I looked for a Young's modulus of 168 GPa, within 7 GPa, among 10 crystals of two elements. Each candidate was calculated in turn, using PET-MAD-S 1.6 in UPET.

The table lists the volume per atom of every candidate. These values come from earlier calculations.

```
candidate,volume per atom (Å³)
WO3 (ReO3 type),13.67
LuB6 (Pm-3m),9.54
Ti3W5 (Im-3m),15.98
BaO (rock salt),21.26
NbMo3 (R-3m),16.23
TiOs (CsCl type),14.74
TiO2 (I4_1/amd),11.34
Zn2Pt (antifluorite),17.37
Au3Pt (Cu3Au type),17.15
YAl3 (Cu3Au type),19.20
```

The choice follows a trend seen for crystals of two elements: where the volume per atom is larger, the Young's modulus is mostly lower. TiOs came first, with a result of 254 GPa. That is too high, so I picked a crystal with a larger volume per atom: YAl3, at 19.20 Å³. It gave 139 GPa. From the last two results, a linear estimate suggests a volume per atom of about 18.08 Å³. So I ran Zn2Pt, whose volume per atom of 17.37 Å³ is closest. That gave 32 GPa. The result for Zn2Pt moved away from the target, against the rule of thumb. So volume per atom isn't all that counts. I carried on with the search. Since the result is below the target, we look for a smaller volume per atom. Ti3W5, at 15.98 Å³, gives 165 GPa. That matches 168 GPa within the tolerance. This is the one. It took four runs.